### Finding the pressure that gives Ni3Cu (Cu3Au type) a target mean nearest-neighbour distance

Calculations with PBEsol in VASP 6.6.1 are used to find out at which pressure the mean nearest-neighbour distance of Ni3Cu (Cu3Au type) equals 2.4498 Å, to within 0.0010 Å. Only the settings 0, 2, 4, 6 and 8 GPa can be computed.

At 6 GPa, the first calculation gives 2.4431 Å. The current result is too low. Since pressure usually brings the atoms closer together, the next setting is chosen on the side that corrects this, which is 4 GPa. It gives 2.4500 Å. The search is complete after two runs, because this value is within the tolerance.